Goal: a mean nearest-neighbour distance of 2.0483 Å, within 0.0200 Å. Candidates: 11 crystals that contain manganese. Method: PBEsol in VASP 6.6.1, one candidate per run.

The table below gives the mean atomic mass of all candidates. These values are known beforehand.

| candidate | structure | mean atomic mass (u) |
|---|---|---|
| MnNi2Pt | R-3m | 92 |
| BaSr2Mn3O9 | P-3m1 | 41 |
| Mn3CuN | Pm-3m | 48 |
| MnAlCo2 | I4/mmm | 50 |
| MgMnTeSe | Cm | 71 |
| MnNi6Pt | P4/mmm | 75 |
| La4Mn3RuSi4 | Pmm2 | 78 |
| TaMnSi | P-62m | 88 |
| MnBeSeS | Pmm2 | 44 |
| CsMnF3 | cubic perovskite | 49 |
| MnAlCo2 | Heusler | 50 |

Earlier results for crystals that contain manganese give a useful rule. A higher mean atomic mass mostly comes with a larger mean nearest-neighbour distance. So the mean atomic mass guides the choice. The first candidate is MnNi6Pt. Its mean nearest-neighbour distance comes out at 2.4858 Å. Since the result is too high, we choose a crystal with a lower mean atomic mass. This is BaSr2Mn3O9, at 41 u. Its result is 2.0622 Å. This is the crystal we wanted. It took two runs.